Crystals that contain tin: screening by minimum direct gap

For 10 crystals that contain tin, the question is which one has a minimum direct gap of 1.3 eV within 0.1 eV. Runs use r2SCAN with VASP, one crystal at a time. The crystal structures were relaxed beforehand with PBE.

For every candidate the mean atomic mass is available beforehand:

```
candidate   structure  mean atomic mass (u)
SnPbO3            R32                    75
GeSnO4           Cmmm                    43
Ge2SnO6          C222                    40
Si2Sn            Imm2                    58
Ge2SnTe2Se       P3m1                   100
SrTi2SnO6      P4/mmm                    40
Si4SnC5         I-4m2                    29
Si2SnC3          P3m1                    35
Sn2SeS3          Ima2                    69
Si3SnO8            C2                    28
```

The candidates are crystals that contain tin. Earlier results for crystals that contain tin indicate that a higher mean atomic mass mostly comes with a smaller minimum direct gap, and this guides which candidate is tried.

SrTi2SnO6 comes first and gives 1.9 eV.

Too high: the search moves to a higher mean atomic mass, choosing Si2Sn (58 u). The result is 0.9 eV.

By linear estimate from the last two results, the target lies near a mean atomic mass of 51 u. The closest remaining candidate, GeSnO4 at 43 u, gives 1.3 eV.

This crystal is the one that was looked for. No further candidates are checked.